The task is to find the strain along [010] under uniaxial stress at which Pb7Te2S5 (C2/m) has a uniaxial stress of 0.79 GPa, within 0.07 GPa. The runs use PET-OMat-S in UPET. At settings other than -1.5, -0.75, +0.75 and +1.5 %, no runs are possible.

Starting at +0.75 %, the result is 0.39 GPa.

The value so far is too low. Since more stretching needs more tensile stress, the next setting is +1.5 %, which gives 0.74 GPa.

The search therefore ends here, after two runs, with a result close enough to 0.79 GPa.